Task: find the biaxial strain in the (0001) plane that brings the effective electron mass of KNbO3 (R3m) to 1.15 mₑ. The result may deviate by 0.03 mₑ. We compute with PBE in VASP 6.6.1. We can run the calculation at -0.8, 0, +0.8 and +1.6 %, and at no other setting.

A run at +1.6 % comes first. It returns 1.36 mₑ.

An extreme setting was tried first. The value there is too high. Only one direction is left open. Setting 0 % is run next. It yields 0.92 mₑ.

A straight line through the last two runs reaches the target at about +0.84 %. The nearest available setting is +0.8 %. It gives 1.14 mₑ.

The target of 1.15 mₑ is met within the tolerance. The search stops here.